Search over biaxial strain in the (001) plane for KLaZr2O6 (I-42m). Goal: minimum direct gap 3.931 eV ± 0.020 eV. Each run uses PBEsol in GPAW. Runs are available only at -2.4, -1.2, 0, +1.2 and +2.4 %.

First run, at 0 %: 3.713 eV. The result falls short of the target, but one point does not fix the direction. Second run at -2.4 %: 3.929 eV. The target was 3.931 eV. This result is within tolerance, and the search stops here.